At which pressure does the volume per atom of HfTaN2 (P-6m2) reach 10.86 Å³, within 0.01 Å³? Calculations with rSCAN in VASP 6.6.1 answer this. The available settings are limited to 0, 2, 4, 6 and 8 GPa.

A first calculation at 0 GPa yields 10.99 Å³.
So far the value was too high. The next setting, 4 GPa, lies on the side indicated by the fact that pressure lowers the volume per atom. Its result was 10.86 Å³.
The value is close enough to the target, so no further run is needed. The search took two runs.